Target: an elastic constant C11 of 191.20 GPa, within 10.00 GPa. Candidates: 13 crystals that contain gallium. Method: MACE-MPA-0 in MACE 0.3.16, one candidate per run. Known values of mean nearest-neighbour distance from earlier calculations:

```json
[
  {"candidate": "GaCd2AgSe4", "structure": "I-42m", "mean nearest-neighbour distance (Å)": 2.550},
  {"candidate": "Al2GaCo2", "structure": "P3m1", "mean nearest-neighbour distance (Å)": 2.425},
  {"candidate": "La2Ga8Co", "structure": "P4/mmm", "mean nearest-neighbour distance (Å)": 2.844},
  {"candidate": "YGaO3", "structure": "cubic perovskite", "mean nearest-neighbour distance (Å)": 2.080},
  {"candidate": "ZnAlGaSe4", "structure": "I-4", "mean nearest-neighbour distance (Å)": 2.444},
  {"candidate": "GaAsO3", "structure": "R3m", "mean nearest-neighbour distance (Å)": 1.853},
  {"candidate": "Sr6GaN5", "structure": "P6_3/mcm", "mean nearest-neighbour distance (Å)": 2.370},
  {"candidate": "YGaCu2O4", "structure": "P-3m1", "mean nearest-neighbour distance (Å)": 1.935},
  {"candidate": "Al3Ga2InAs6", "structure": "P31m", "mean nearest-neighbour distance (Å)": 2.498},
  {"candidate": "Ga3In5Pd4", "structure": "P-43m", "mean nearest-neighbour distance (Å)": 2.720},
  {"candidate": "Ca4AlGa3Si4H4", "structure": "P3m1", "mean nearest-neighbour distance (Å)": 2.090},
  {"candidate": "AlGaO3", "structure": "R32", "mean nearest-neighbour distance (Å)": 1.911},
  {"candidate": "AlGaIn2Cd2O8", "structure": "R3m", "mean nearest-neighbour distance (Å)": 2.043}
]
```

Among crystals that contain gallium, those with a larger mean nearest-neighbour distance mostly have a lower elastic constant C11, according to earlier results. The search uses this trend.

1. A first calculation, for Ca4AlGa3Si4H4, gives 130.15 GPa.
2. Since this is too low, a crystal with a smaller mean nearest-neighbour distance is taken next: AlGaO3, with a mean nearest-neighbour distance of 1.911 Å, which gives 410.33 GPa.
3. A straight line through the last two results puts the target at a mean nearest-neighbour distance of about 2.051 Å. Of the remaining candidates, AlGaIn2Cd2O8 comes nearest, at 2.043 Å. It gives 193.85 GPa.

This crystal is the one sought, and the search stops.